Pressure as a control on the mean nearest-neighbour distance of Ba3WS6 (Fm-3m)

Using PBE in CP2K, we searched for the pressure giving a mean nearest-neighbour distance of 2.6399 Å for Ba3WS6 (Fm-3m), to within 0.0030 Å. Runs were possible only at 0, 1.5, 3, 4.5 and 6 GPa.

At 0 GPa, the first result was 2.7063 Å. 3 GPa came next and gave 2.6688 Å. It was chosen because the value had been too high and pressure usually brings the atoms closer together. A straight line through the last two runs reached the target at about 5.3 GPa. The nearest available setting was 6 GPa, which gave 2.6381 Å. It was within the tolerance, so the search stopped there.

The following table records each run in the sequence in which it was performed.

| pressure (GPa) | mean nearest-neighbour distance (Å) |
|---|---|
| 0 | 2.7063 |
| 3 | 2.6688 |
| 6 | 2.6381 |